**The share of Sb replaced by Ge that gives Al2GaInSb4 (P-4m2) a chosen lattice parameter a**

Runs with PBE in the unnamed code determine the share of Sb replaced by Ge at which Al2GaInSb4 (P-4m2) has a lattice parameter a of 4.4710 Å, within 0.0040 Å. Runs are possible at 0, 3.12, 6.25 and 12.5 % only.

The initial setting is 6.25 %, and the result is 4.4355 Å. That falls short of the target. To learn which way to go, a second run at 0 % follows and returns 4.4715 Å. This result is close enough to 4.4710 Å, and the search ends after two runs.